## How the biaxial strain in the (100) plane is chosen to give TiGeO4 (Cmmm) a wanted mean nearest-neighbour distance

The task is to find the biaxial strain in the (100) plane at which TiGeO4 (Cmmm) has a mean nearest-neighbour distance of 1.9482 Å, within 0.0020 Å. For this, calculations are made with PBE+U in SIESTA. Runs are restricted to a fixed set of settings, namely -2, -1, 0, +1 and +2 %.

First, the calculation is run at +2 %, giving 1.9648 Å.

So far the result is too high. It is known that stretching a crystal usually moves its atoms apart. Accordingly, +1 % is tried next, and 1.9587 Å is obtained.

If a straight line is drawn through the last two results, the target is reached at about -0.7 %. The run is made at the nearest available setting, -1 %, and gives 1.9365 Å.

From the last two runs, a straight line gives about +0.1 % for the target. The closest available setting, 0 %, is chosen, and 1.9483 Å is found.

This is within the tolerance, so the search is complete.